# Screening of films with (11-20) faces that contain oxygen for a target electron affinity

Calculations with PBEsol in VASP 6.6.1 are made, candidate by candidate, to find which of 16 films with (11-20) faces that contain oxygen reaches an electron affinity of 5.454 eV within 0.100 eV.

Values of mean nearest-neighbour distance from earlier calculations are available for all candidates. They are given below.

| candidate | crystal structure | film | mean nearest-neighbour distance (Å) |
|---|---|---|---|
| ZnCdO2(11-20) | R3m | 10.1 Å | 1.980 |
| HfTeO(11-20) | P3m1 | 8.8 Å | 2.231 |
| CdAs2O6(11-20) | P-31m | 4.9 Å | 1.799 |
| InGaZnO4(11-20) | R3m | 6.6 Å | 1.938 |
| LaLuO3(11-20) | P3m1 | 3.7 Å | 2.138 |
| LiGaO2(11-20) | R-3m | 7.3 Å | 1.931 |
| AlGaO3(11-20) | R3c | 4.9 Å | 1.834 |
| LaCuO2(11-20) | R-3m | 3.8 Å | 1.887 |
| Y2SO2(11-20) | P-3m1 | 7.5 Å | 2.277 |
| LaAlO3(11-20) | R-3c | 10.7 Å | 1.968 |
| YZnPO(11-20) | R-3m | 9.6 Å | 2.265 |
| YAlO3(11-20) | R-3c | 7.9 Å | 1.929 |
| KGdO2(11-20) | R-3m | 5.2 Å | 2.345 |
| InAgGe2O6(11-20) | R-3 | 5.2 Å | 1.864 |
| MgAlGaO4(11-20) | R3m | 7.9 Å | 1.894 |
| HfZnO3(11-20) | R3c | 10.6 Å | 1.961 |

The choice is guided by earlier results for films with (11-20) faces that contain oxygen, in which a larger mean nearest-neighbour distance mostly came with a smaller electron affinity.

The search starts with KGdO2(11-20), which gives 1.619 eV. A smaller mean nearest-neighbour distance is sought because the last value is too low. The candidate AlGaO3(11-20) (1.834 Å) is taken and gives 4.796 eV. As the last value lies below the target, CdAs2O6(11-20), with a smaller mean nearest-neighbour distance of 1.799 Å, follows. It yields 5.400 eV. This crystal is therefore the one sought, and the search ends after three runs.